Finding the biaxial strain in the (10-10) plane that gives Hf5Ge3 (P6_3/mcm) a target volume per atom

This search looks for the biaxial strain in the (10-10) plane that brings the volume per atom of Hf5Ge3 (P6_3/mcm) to 18.85 Å³ within 0.02 Å³, using UPET with PET-OMat-S. Calculations are possible at -1.5, -1, -0.5 and 0 %, and at no other settings.

At 0 %, the first calculation comes out at 19.20 Å³. Running -1 % next gives 18.96 Å³. This setting was chosen because the value was too high and stretching a crystal usually gives it more volume.

The last two results, joined by a straight line, point to about -1.46 %. Running at the nearest available setting, -1.5 %, gives 18.84 Å³. The result of 18.84 Å³ at -1.5 % is within tolerance, and the search ends here after three runs.

Here is the full list of runs described above, from first to last.

\begin{tabular}{lr}
\hline
strain (\%) & volume per atom (Å³) \\
\hline
0 & 19.20 \\
-1 & 18.96 \\
-1.5 & 18.84 \\
\hline
\end{tabular}